# A target minimum direct gap among crystals that contain nitrogen

The task: find one of 12 crystals that contain nitrogen whose minimum direct gap is 5.096 eV, within 0.200 eV. We calculate candidates one by one with HSE06 in VASP 6.6.1. The table gives the known mean atomic mass of each candidate.

```
candidate	structure	mean atomic mass (u)
Ca2PN3	Cmce	25.53
InN	wurtzite	64.41
SbNO	Cc	50.59
SrN6	Fddd	24.52
AlBN2	R3m	16.45
KN3	R-3m	20.28
CdCN2	R-3m	38.11
ZnAlNO	Pmc2_1	30.59
Ba2ZnAsN	P2_1/m	85.79
HC2N3	Cmc2_1	11.18
ZnAlNO	Pca2_1	30.59
InBN2	R3m	38.41
```

We draw on earlier results for crystals that contain nitrogen. In these, a higher mean atomic mass mostly means a smaller minimum direct gap. That steers the choice. Candidate one is AlBN2. The calculation gives 5.379 eV. We need a lower value, so we move to a higher mean atomic mass. KN3 has 20.28 u and gives 5.657 eV. The rule of thumb fails for KN3. Its value moves the wrong way. The mean atomic mass explains only part of the trend. The search continues. We need a lower value, so we move to a higher mean atomic mass. Ca2PN3 has 25.53 u and gives 3.943 eV. The linear estimate gives a mean atomic mass of about 22.00 u. Of the crystals left, SrN6 lies nearest, at 24.52 u. We get 5.039 eV. Target met: SrN6 yields 5.039 eV. This takes four runs.